## A target volume per atom among crystals of space group C2/m

Which of these 11 crystals of space group C2/m has a volume per atom of 30.3 Å³, give or take 0.4 Å³? We go through them one by one, computing the volume per atom with rev-vdW-DF2 in Quantum ESPRESSO 7.5.

Each candidate's mean atomic mass is already available, as listed here:

| candidate | mean atomic mass (u) |
|---|---|
| PtSnS4 | 73.67 |
| ZrSn3S8 | 58.65 |
| Hf2TiS6 | 66.36 |
| Zr2Hf3S10 | 69.23 |
| PtSnSe3S | 97.13 |
| CdSnBr4 | 91.79 |
| ZrSn2Se6 | 89.16 |
| GaTe | 98.66 |
| ZrSeS | 67.42 |
| GeP | 51.80 |
| Nb2PdS6 | 53.84 |

We lean on earlier results for crystals of space group C2/m here, which show that those with a higher mean atomic mass mostly also have a larger volume per atom.

We start with Zr2Hf3S10, and its volume per atom comes out as 22.3 Å³. We're below the target, so we pick GaTe, whose mean atomic mass of 98.66 u is higher. That gives 30.4 Å³. So the search stops here, since this crystal is the one we were after, found after two runs.